The aim is a minimum direct gap of 0.9 eV for InAs (zinc blende), within 0.1 eV, by changing the thickness of a film with (110) faces. Each setting was calculated with PBE+D3(BJ), using SIESTA. The structures were not relaxed with the same method. That step had been done with PBE beforehand. One thing to be aware of is that the setting cannot be varied freely. Runs are possible at 4.4, 8.8, 13.1 and 17.5 Å and at no other values.

A first run at 4.4 Å gives 1.7 eV. Starting at an extreme setting has a useful consequence here: the value was too high, so every remaining candidate lies on the same side. The next run used 13.1 Å and returned 0.6 eV. With the target somewhere between 4.4 Å and 13.1 Å, the obvious next setting is 8.8 Å. The result is 0.9 eV. At 8.8 Å the result is 0.9 eV, which is within range of 0.9 eV. So the search ends here, after three runs.